Target: ionisation energy of Mg3BN3 (P4/mmm) equal to 3.83 eV (tolerance 0.02 eV). Varied: thickness of a film with (110) faces. Method: PBEsol, SIESTA. Structure relaxation was carried out with HSE06 prior to the calculations reported here. Calculations are available only at 4.4, 6.5, 8.7 and 10.9 Å.

A first calculation at 8.7 Å gives 3.77 eV. Below target, direction unknown. Next run at 4.4 Å: 4.14 eV.

The target falls between the values obtained at 4.4 Å and 8.7 Å, so the next run is at 6.5 Å. Result: 3.83 eV. This value meets the target within the tolerance, and the search is finished after three runs.